Let's find a crystal among 11 crystals that contain aluminium whose formation energy is -0.74 eV/atom, within 0.04 eV/atom. We run Quantum ESPRESSO with PBEsol on one candidate at a time.

From earlier calculations, we already know the mean nearest-neighbour distance of each candidate:

| candidate | structure | mean nearest-neighbour distance (Å) |
|---|---|---|
| VMnAlB2 | Amm2 | 2.016 |
| SrAlGeH | P3m1 | 2.120 |
| ScAl3O6 | P-3m1 | 1.893 |
| AlGaIn2Sb4 | P3m1 | 2.712 |
| AlAuO2 | R3m | 1.891 |
| AlGa3Ir4 | Im-3m | 2.607 |
| TaNbAl6 | C2/m | 2.702 |
| HfAlPd2 | I4/mmm | 2.750 |
| AlRh | NiAs type | 2.559 |
| AlAgSe2 | R3m | 2.416 |
| ScAl2In3N6 | P31m | 1.983 |

We can use a trend from earlier results: among crystals that contain aluminium, the mean nearest-neighbour distance and the formation energy mostly rise together. So when the formation energy should be higher, we pick a candidate whose mean nearest-neighbour distance is larger.

We begin with AlGa3Ir4. The calculation gives -0.53 eV/atom. The result exceeds the target. The next choice, AlRh, has a smaller mean nearest-neighbour distance of 2.559 Å and gives -0.73 eV/atom. This result is close enough to -0.74 eV/atom, which makes it the crystal we were after.